**Density of Ga2InP3 (P3m1) as a function of biaxial strain in the (0001) plane**

Target: a density of 4.500 g/cm³ ± 0.008 g/cm³ for Ga2InP3 (P3m1). Parameter varied: biaxial strain in the (0001) plane. Method: PBEsol, Quantum ESPRESSO. The available settings are limited to -2.25, -1.5, -0.75 and 0 %, and each run uses one of these.

An initial run at -2.25 % returns 4.554 g/cm³. The current result is too high. It is known that stretching a crystal usually lowers its density, so the search moves to -1.5 %, where the value is 4.503 g/cm³. This is within the tolerance, and the search ends.